## The longitudinal speed of sound of crystals of three elements: looking for a match

Here we ask which of 9 crystals of three elements comes within 0.20 km/s of a longitudinal speed of sound of 3.40 km/s. Calculations with MS2 in VASP are run for one candidate after another.

The table below gives the volume per atom for each candidate, taken from earlier calculations.

| candidate | structure | volume per atom (Å³) |
|---|---|---|
| Ca3GeAs | Pm-3m | 32.8 |
| CsPbCl3 | cubic perovskite | 36.4 |
| CsCdCl3 | cubic perovskite | 29.2 |
| Sc3InN4 | Pm-3m | 11.8 |
| CsGeCl3 | cubic perovskite | 29.2 |
| ScInN2 | P4/mmm | 12.1 |
| CsSnCl3 | cubic perovskite | 34.3 |
| ScIn3N4 | Pm-3m | 12.3 |
| ZrPdSn | half-Heusler | 21.1 |

For crystals of three elements, earlier results point to an opposite trend: a larger volume per atom mostly means a lower longitudinal speed of sound. That trend guides our choice.

1. The first candidate is CsCdCl3, and its longitudinal speed of sound comes out at 3.74 km/s.
2. The value lies above the target, so we turn to Ca3GeAs, whose volume per atom of 32.8 Å³ is larger. It comes out at 4.81 km/s.
3. Ca3GeAs did not behave as the rule of thumb suggested: its result moved away from the target. So the volume per atom is not the whole story, and we keep searching. We are too high, which points to a crystal with a larger volume per atom. With 36.4 Å³, CsPbCl3 fits, and it gives 3.08 km/s.
4. A straight line through the last two results puts the target at a volume per atom of about 35.7 Å³. Of the candidates left, CsSnCl3 comes nearest (34.3 Å³), and it gives 3.30 km/s.

So this crystal is the one we were searching for, and we can stop here.